Screening sheets that contain selenium for a target electron affinity

Which of 9 sheets that contain selenium has an electron affinity of 4.64 eV, within 0.02 eV? The electron affinity is calculated for one candidate at a time with PBEsol+D3 in GPAW 26.7.0. Structural relaxation was done beforehand with r2SCAN+D3(BJ), a different method from that of the calculations themselves. The following values of band gap come from earlier calculations on the candidates.

| candidate | form | band gap (eV) |
|---|---|---|
| Sn3TeSe8 | single layer | 0.513 |
| Bi2Sb2Te5Se | 3 layers | 0.294 |
| Sb4Te5Se | 2 layers | 0.338 |
| In2TeSe | 2 layers | 0.782 |
| InSe | 2 layers | 1.016 |
| GaIn5Te3Se3 | single layer | 1.437 |
| BiSbTeSe2 | single layer | 0.829 |
| As2Se3 | 2 layers | 0.595 |
| GeSn2Se6 | single layer | 0.436 |

Among sheets that contain selenium, a larger band gap has mostly gone with a smaller electron affinity in earlier results, and the search uses this as a guide.

The calculation for GeSn2Se6, the first candidate, gives 5.28 eV. That is too high, so a crystal with a larger band gap comes next: InSe, whose band gap is 1.016 eV. It gives 4.64 eV. Since the value is within the tolerance, this crystal is the answer, and no further crystals need to be checked.